The density of H4CN2O (P-42_1m) is to be brought to 1.62 g/cm³, within 0.01 g/cm³, by adjusting the pressure. Each setting is calculated with rVV10 using VASP 6.6.1. Calculations are available only at the following settings: 0, 2, 4 and 6 GPa.

The search begins at 0 GPa, which gives 1.43 g/cm³. It is known that pressure raises the density. With the current value too low, the next run therefore uses 2 GPa and returns 1.54 g/cm³. On a straight line through the two latest runs, the target falls at about 3.5 GPa. At 4 GPa, the nearest setting, the value is 1.62 g/cm³. This is within the tolerance, and the search ends after three runs.